For Sc (hcp), the question was at which strain along [0001] under uniaxial stress its c-axis product of resistivity and mean free path would equal 4.91 ×10⁻¹⁶ Ω m², within 0.01 ×10⁻¹⁶ Ω m². It was answered with PBEsol calculations run in VASP 6.6.1. Only -4.5, -3, -1.5 and 0 % were available as settings for the runs.

The starting point was -4.5 %, where the value came out as 4.87 ×10⁻¹⁶ Ω m². Because the first run had already used an extreme setting and its value was too low, the search could only move in one direction. The next run used -1.5 %, which gave 4.94 ×10⁻¹⁶ Ω m².

The straight line through the two latest points met the target at about -2.8 %. At -3 %, the nearest available setting, the result was 4.91 ×10⁻¹⁶ Ω m². This met the target within the tolerance. In all, three runs were made.